Here 10 crystals that contain beryllium are searched for a band gap of 4.3 eV, within 0.2 eV, with one candidate at a time calculated by r2SCAN in VASP. The structures used here had been relaxed beforehand with PBE.

The table below lists the mean atomic mass, already known, for each candidate.

```
candidate	structure	mean atomic mass (u)
YBe2BrN2	P-6m2	36
Ti4Mn2BeOs	P4/mmm	63
CaTiBePb2	P4/nmm	102
MgBeO2	P3m1	16
CaBe3O4	P-62c	16
LiBeP	P4/nmm	16
ZnBeO2	P3m1	27
BeCdTeSe	P3m1	82
K4BeP2	R-3m	32
BeNiO2	P3m1	25
```

Since earlier results for crystals that contain beryllium show a higher mean atomic mass mostly going with a smaller band gap, the candidates are chosen accordingly.

First comes CaTiBePb2, with a band gap of 0.0 eV. With the result below the target, K4BeP2 is chosen for its lower mean atomic mass of 32 u. It gives 1.5 eV. That is too low, so a crystal with a lower mean atomic mass comes next: CaBe3O4, whose mean atomic mass is 16 u. It gives 4.3 eV. The crystal thus meets the target within the tolerance, and the search ended.